For Hf2TaVSi4 (Pmmm), I searched for the pressure that sets its lattice parameter a to 3.6300 Å, within 0.0020 Å, using PET-MAD-S 1.6 in UPET 0.3.1. The settings available to me were limited to 0, 3, 6 and 12 GPa.

I began with 0 GPa, which gives 3.6500 Å. So far the value was too high. It is well established that pressure usually shortens the lattice parameters, so the next setting to try was 6 GPa, and it gave 3.6194 Å.

The linear estimate from the last two runs is about 3.9 GPa. The nearest setting I can use is 3 GPa, which gives 3.6311 Å. This is within the tolerance, so the search is over.